Among 8 crystals that contain titanium, one with a formation energy of -0.24 eV/atom, within 0.02 eV/atom, is sought. Calculations use rev-vdW-DF2 in Quantum ESPRESSO 7.5, one candidate per run.

Candidates and their mean atomic mass, known beforehand:

```
candidate	mean atomic mass (u)
TiSnSeS3 (P3m1)	57.0
Ti2WMoTe8 (P-6m2)	116.4
TiPtMo2Te8 (Pmm2)	121.3
TiSn2Se4S2 (P3m1)	73.9
TiWMo2Te8 (Cm)	120.4
TiMo3Se8 (Imm2)	80.6
TiWMo2Te8 (P3m1)	120.4
TiReMo2Te8 (P-6m2)	120.6
```

The choice is guided by earlier results for crystals that contain titanium: where the mean atomic mass is higher, the formation energy is mostly higher as well. First run: TiSnSeS3, giving -0.69 eV/atom. To raise the value, Ti2WMoTe8 (mean atomic mass 116.4 u, so higher) is tried: -0.35 eV/atom. TiReMo2Te8 follows, chosen for its higher mean atomic mass of 120.6 u. Result: -0.19 eV/atom. The result is above target. Next is TiWMo2Te8 (Cm), with a lower mean atomic mass of 120.4 u, giving -0.24 eV/atom. The target is met within the tolerance, and this crystal ends the search.